Using MACE-MPA-0 in MACE, we searched for the biaxial strain in the (001) plane giving a strain normal to the plane of -2.4 % for IrRu3O8 (C2/m), to within 0.2 %. Only the settings -1.5, -0.75, +0.75 and +1.5 % were accessible to the calculations.

The search began at -1.5 %, with a result of 2.2 %. -0.75 % came next and gave 1.1 %. It was chosen because the value had been too high and a crystal that is stretched in a plane usually gets thinner across it.

A straight line through the last two runs reached the target at about +1.64 %. The nearest available setting was +1.5 %, which gave -2.3 %. It was within the tolerance, so the search stopped there.